Using Quantum ESPRESSO 7.5 at the PBEsol level, I search for the strain along [1-100] under uniaxial stress that brings the uniaxial stress of B2PN (P3m1) to -2.315 GPa, with a tolerance of 0.400 GPa. For this question I was limited to -1, -0.5, +0.5 and +1 %.

I start at +0.5 % and obtain 2.146 GPa. At this point my result was too high. It is known that more stretching needs more tensile stress, so the next setting I chose was -0.5 %, and it yielded -2.283 GPa. This matches the target of -2.315 GPa within the tolerance, so I stopped the search after two runs.